### Candidates from crystals that contain silicon with a target band gap

The aim is to find, among 8 crystals that contain silicon, one with a band gap of 1.187 eV, within 0.070 eV. Candidates are calculated one by one with PBEsol in FLEUR MaX-R8.1. The structures used here come from an earlier relaxation with r2SCAN.

The table below lists the mean atomic mass already known for each candidate.

| candidate | structure | mean atomic mass (u) |
|---|---|---|
| SrSiO3 | cubic perovskite | 33 |
| Ti2W2SiGe | P4mm | 94 |
| Si7Sn | Pmm2 | 39 |
| Si2GeC3 | P6_3mc | 27 |
| HfSiC2 | R3m | 58 |
| TiVSiGe | Pmmm | 50 |
| AlSiP | P3m1 | 29 |
| ZnCo2Si | P4/mmm | 53 |

The choice follows a trend seen in earlier results for crystals that contain silicon: where the mean atomic mass is higher, the band gap is mostly smaller.

Run 1 is Ti2W2SiGe. Its band gap is 0.000 eV. To bring the value up, HfSiC2 is taken next, with a lower mean atomic mass of 58 u. It gives 1.202 eV. It matches the target of 1.187 eV. Search complete after two runs.